Aim: find the strain along [0001] under uniaxial stress at which Al2O3 (R3m) has a uniaxial stress of 8.545 GPa, within 0.900 GPa, using PBEsol in VASP 6.6.1. Settings are limited to -2.4, -1.2, +1.2 and +2.4 %.

Starting at −2.4 % gives −9.051 GPa.

The current result is too low. This points to −1.2 %, because more stretching needs more tensile stress, and the run at −1.2 % gives −4.458 GPa.

The linear estimate from the last two runs is about +2.2 %, so the next run is at +2.4 %, the nearest setting: 8.354 GPa.

The result is within tolerance, which ends the search after three runs.